# Band gap among crystals that contain sulfur

Given 15 crystals that contain sulfur, we look for one whose band gap equals 0.96 eV within 0.20 eV, calculating candidates one by one with HSE03 in the unnamed code. All structures had been relaxed with PBEsol before these calculations were made. Each candidate's mean atomic mass, known in advance, is given below.

```
candidate,structure,mean atomic mass (u)
BaTiS3,P6_3/mmc,56.3
HgSO4,Pmn2_1,49.4
Ag2As2Se3S3,Cm,69.9
HfS2,Pca2_1,80.9
NiS,NiAs type,45.4
Sc2CuAgS4,I-4,48.7
Zn4TeSe2S,P3m1,72.4
FeS2,Pnnm,40.0
Mg7ZnS8,Cmmm,30.7
PbSO4,Pmn2_1,50.5
LuCrAsS,P4/nmm,83.5
CdSO4,Pmn2_1,34.7
Zn4Te3S,Pmm2,84.5
Pb5Te2Se2S,R3m,148.1
LaCrAsS,P4/nmm,74.5
```

Earlier results for crystals that contain sulfur show that those with a higher mean atomic mass mostly have a smaller band gap. This guides the choice of the next candidate.

1. We begin with Sc2CuAgS4 and obtain 2.17 eV.
2. The value exceeds the target, so the choice moves to a higher mean atomic mass. Ag2As2Se3S3 (69.9 u) gives 0.83 eV.

This crystal is the one sought, and the search ends.